## A screen of crystals that contain silver for a target effective electron mass

Using HSE06 in VASP, we went through 12 crystals that contain silver one candidate at a time, looking for one with an effective electron mass of 1.00 mₑ, within 0.04 mₑ.

For reference, the table below lists the band gap of each candidate, taken from earlier calculations.

| candidate | structure | band gap (eV) |
|---|---|---|
| GaInAg2O4 | P2/m | 1.70 |
| Sr2AgAuO4 | C2/m | 2.73 |
| Ag2HgSiTe3S | Cm | 1.12 |
| ScAgSeS | R3m | 2.13 |
| Al2AgAsSe2 | I-4m2 | 1.89 |
| AgSbSeS | R3m | 0.52 |
| AlCdAgTe3 | Cm | 1.28 |
| Ag3P | ReO3 type | 2.00 |
| LiCdAgSiSe4 | I-4 | 2.11 |
| AgAu2PSe4 | I-42m | 0.42 |
| InAgO2 | R-3m | 1.64 |
| NaGa2AgSe4 | I-4 | 2.07 |

Earlier results for crystals that contain silver show that those with a larger band gap mostly have a larger effective electron mass, and we use this to guide the choice among them.

Calculating Al2AgAsSe2 first, we find an effective electron mass of 0.19 mₑ. This is too low, so we turn to a crystal with a larger band gap: ScAgSeS, whose band gap is 2.13 eV. It gives 1.03 mₑ. The result falls within the tolerance, so this is the crystal the search was after.